Calculations with PW91 in GPAW are used to find the strain along the line at right angles to a shortest lattice vector under uniaxial stress at which the ionisation energy of GeBi2Te4 (single layer) equals 5.08 eV to within 0.01 eV. The geometries were taken from a previous relaxation with PBE. Runs can only be made at the following settings: -1.6, 0, +0.8 and +1.6 %.

The first run, at 0 %, gives 5.05 eV. The result lies below the target. A second run at +0.8 % is made to find the direction and yields 5.06 eV. The last two runs, joined by a straight line, point to roughly +2.40 %. Run at +1.6 %: 5.08 eV. This meets the target: at +1.6 % the value is 5.08 eV, after three runs.